Searching among crystals of three elements for a wanted band gap

There are 11 crystals of three elements to choose from. The target is a band gap of 1.0 eV, with a tolerance of 0.1 eV. The candidates are calculated one after another with r2SCAN+rVV10 in the unnamed code.

The table below shows the known mean atomic mass of each candidate.

\begin{tabular}{lrr}
\hline
candidate & structure & mean atomic mass (u) \\
\hline
Al2GaN3 & Imm2 & 27.62 \\
BaTiO3 & R3m & 46.64 \\
SrMgF4 & Cmc2\_1 & 31.32 \\
BaTiO3 & Amm2 & 46.64 \\
Bi2TeSe2 & R-3m & 140.70 \\
CdCO3 & R-3c & 34.48 \\
ScOF & P2\_1/c & 26.65 \\
BaTiO3 & P4mm & 46.64 \\
ZnSiN2 & Pna2\_1 & 30.37 \\
Ba2TiO4 & P4/mmm & 55.22 \\
Hf2N2O & P2\_1/m & 80.20 \\
\hline
\end{tabular}

Among crystals of three elements, a higher mean atomic mass mostly goes with a smaller band gap. This is known from earlier results. It helps us choose the next candidate.

The first crystal to be calculated is BaTiO3 (P4mm). It gives 2.2 eV.

Since the value is too high, the search moves to a higher mean atomic mass. The next candidate is Hf2N2O, with 80.20 u. It gives 1.5 eV.

This result is too high. So the next candidate should have a higher mean atomic mass. I chose Bi2TeSe2, with a mean atomic mass of 140.70 u. It gives 1.0 eV.

The result lies within the tolerance. This crystal is the answer, found after three runs.